Among 10 crystals of space group P3m1, which one has an effective electron mass of 0.50 mₑ? The tolerance is 0.01 mₑ. Candidates are calculated one after another with PBEsol in VASP 6.6.1. Earlier calculations give the band gap for every candidate. The following table lists them.

| candidate | band gap (eV) |
|---|---|
| CaZnCdSe3 | 0.91 |
| Sc3In2BN6 | 0.60 |
| Mg3Zn5SeS7 | 1.68 |
| MgCd3Te2Se2 | 0.48 |
| Al7InN8 | 1.42 |
| Mg3AsP | 1.01 |
| YBiO3 | 2.33 |
| ZnPb3Se2S2 | 0.79 |
| MgZn4CdO6 | 0.30 |
| YGa2N3 | 1.31 |

Earlier results indicate a rule for crystals of space group P3m1. Those with a larger band gap mostly show a larger effective electron mass. The search relies on this rule. We start with Sc3In2BN6. The calculation gives 0.35 mₑ. The result falls short of the target. So we choose YGa2N3, whose band gap is larger at 1.31 eV. Its result is 0.16 mₑ. For YGa2N3, the result went the wrong way. The band gap alone does not determine the outcome. Being too low, this calls for a candidate with a band gap that is larger. YBiO3, at 2.33 eV, gives 0.50 mₑ. This crystal meets the requirement. The search ends after three runs.